Finding the pressure that gives WSnO5 (Pm) the wanted lattice parameter c

The question is at which pressure the lattice parameter c of WSnO5 (Pm) reaches 6.650 Å, within 0.020 Å. We answer it with PBE calculations in VASP. The set of possible runs is limited to 0, 4, 8, 12 and 16 GPa.

We start at 0 GPa and get 6.835 Å. The current value is too high. It is known that pressure usually shortens the lattice parameters. Following that, the next setting is 4 GPa, with a result of 6.641 Å. So the result falls within the tolerance, and the search is finished after two runs.